The question is which biaxial strain in the (100) plane gives Al2CuRu (Cmmm) a density of 7.04 g/cm³, with a tolerance of 0.01 g/cm³. Runs with PET-MAD-S 1.6 in UPET 0.3.1 settle it. We can run the calculation only at -1.5, -1, -0.5 and 0 %.

The first run, at 0 %, gives 6.96 g/cm³.

The value so far is too low. Since stretching a crystal usually lowers its density, the next run moves to −0.5 %, which gives 7.00 g/cm³.

A linear estimate from the last two runs places the target near −1.00 %. We run at −1 %, the closest available setting, and obtain 7.04 g/cm³.

With this value inside the tolerance, the search stops. It takes three runs in all.

The table that follows records each of these runs, arranged in the order in which they took place.

```
strain (%),density (g/cm³)
0,6.96
-0.5,7.00
-1,7.04
```